This search runs through 10 crystals that contain sulfur to find a band gap of 0.7 eV, allowing 0.1 eV. Calculations with HSE06 in VASP are done for one crystal at a time. Relaxation of the structures was done separately, with PBEsol, before the present calculations. Known values of mean atomic mass for the candidates are listed below.

```
candidate           mean atomic mass (u)
Na3SbS4 (I-43m)                     39.9
Sc2GeS4 (I-4m2)                     41.5
HfTiS4 (Pc)                         59.1
Cd4TeSe2S (Pm)                      95.9
Li2GeS3 (Cc)                        30.4
RuS2 (Pnnm)                         55.1
Be5SeS4 (I-4m2)                     25.2
Ga4Tl4TeSe2S5 (Pm)                  96.4
ScPb2AsS6 (Fm-3m)                   72.7
ZnHgTeS (P3m1)                     106.4
```

Among crystals that contain sulfur, a higher mean atomic mass has mostly gone with a smaller band gap in earlier results. The choice of candidates follows this.

For the first candidate, Li2GeS3, the calculated band gap is 3.7 eV. This is too high, so a crystal with a higher mean atomic mass is next: Ga4Tl4TeSe2S5, with 96.4 u. It gives 1.0 eV. A straight line through the two most recent points reaches the target at a mean atomic mass of roughly 103.7 u. The nearest candidate left is ZnHgTeS, at 106.4 u, and its result is 0.6 eV. The result matches the target of 0.7 eV within the tolerance. This crystal is the one looked for.